## Progress on adjusting pressure to bring the volume per atom of Sc3InB (Pm-3m) to a target value

At which pressure does Sc3InB (Pm-3m) reach a volume per atom of 17.742 Å³, within 0.100 Å³? We settle this with AM05 calculations done in Quantum ESPRESSO. The calculations can be done at 0, 3, 6 and 12 GPa and at no other settings.

At 0 GPa, the starting point, the result is 19.958 Å³. Our current value was too high. Physics helps here: pressure lowers the volume per atom. That fixes the side of the next setting, 6 GPa, and the run there gave 18.703 Å³. From a linear estimate through the last two points, the target lies near 10.6 GPa. We ran the closest available setting, 12 GPa, and obtained 17.727 Å³. The value is within the tolerance, and we stopped the search at this point, after three runs in total.